Which uniaxial strain along x brings the volume per atom of TiAl (P4/mmm) to 15.70 Å³, within 0.03 Å³, was established by successive LDA calculations with the unnamed plane-wave code. Only the settings -3, -2.5, -2, -1.5, -1, -0.5, 0, +0.5, +1, +1.5, +2, +2.5 and +3 % can be examined, as the runs are restricted to these values.

At 0 %, the initial run yields 15.31 Å³.

It is known that stretching a crystal usually gives it more volume. As the result so far was too low, the search continued with +1.5 %, yielding 15.54 Å³.

From the last two runs, a linear estimate puts the target at roughly +2.54 %. The closest setting that can be used is +2.5 %, where the value is 15.69 Å³.

That result falls within the tolerance, which brought the search to an end.